**Selecting one of the crystals of space group Imm2 that contain arsenic by its density**

A crystal with a density of 5.2 g/cm³, within 0.3 g/cm³, is sought among 13 crystals of space group Imm2 that contain arsenic. One candidate at a time is calculated with SevenNet-0 in SevenNet. Below, each candidate is listed with its known mean atomic mass.

| candidate | mean atomic mass (u) |
|---|---|
| Ga5Sb2As3 | 81.7 |
| Ga3As2P | 65.0 |
| Al2In3As4P | 72.9 |
| Al4BSbAs4 | 54.0 |
| Al3AsP2 | 36.3 |
| GaIn2AsP2 | 72.7 |
| AlGa4As5 | 68.0 |
| Al2GaAsP2 | 43.4 |
| Ta3AsP2 | 113.3 |
| Al3Ga2As5 | 59.5 |
| GaIn4Sb4As | 109.1 |
| La2GaPt2As | 135.4 |
| AlGa2As2P | 57.9 |

Among crystals of space group Imm2 that contain arsenic, a higher mean atomic mass mostly goes with a higher density. This is known from earlier results. We use it to choose the next candidate. The first calculation, for Ta3AsP2, gives 11.3 g/cm³. The value lies above the target. The next choice is Al2GaAsP2, with a lower mean atomic mass of 43.4 u. It gives 3.3 g/cm³. From a straight line through the last two results, the target lies at a mean atomic mass of about 60.0 u. The next candidate is Al3Ga2As5, with 59.5 u. Its result is 4.2 g/cm³. The last two results, joined by a straight line, point to a mean atomic mass of about 77.4 u. Ga5Sb2As3 is nearest among those left (81.7 u) and gives 5.2 g/cm³. This crystal meets the target within the tolerance. The search is complete.